My goal was to find, among 10 crystals that contain aluminium, one whose band gap comes to 1.1 eV within 0.1 eV. I ran MS2 calculations in VASP for one candidate at a time. The crystal structures I started from were relaxed with PBEsol.

These are the candidates, each with its known mean atomic mass:

```
candidate         mean atomic mass (u)
AlGaO3 (R3c)                      28.9
Al2GaInN4 (R3m)                   36.8
Al3InB2N6 (P1)                    25.1
La2ScAlO6 (I4/m)                  44.6
Al2SbAs (P3m1)                    62.7
Al2FeCo3 (P-3m1)                  47.8
Al3InPd2 (Fmm2)                   68.1
YAl3Ni2 (P6/mmm)                  47.9
ScAl3B2N6 (P1)                    19.3
AlInSbP (P3m1)                    73.6
```

Among crystals that contain aluminium, a higher mean atomic mass has mostly gone with a smaller band gap in earlier results. I let that steer which candidate to try.

1. First up was Al3InB2N6, at 3.4 eV.
2. The result exceeded the target, and a candidate with a higher mean atomic mass was chosen, YAl3Ni2 at 47.9 u. This gave 0.0 eV.
3. A straight line through the last two results puts the target at a mean atomic mass of about 40.5 u. Of the crystals left, Al2GaInN4 comes nearest (36.8 u), and it gave 1.1 eV.

So this is the crystal I was looking for, and I stopped after three runs.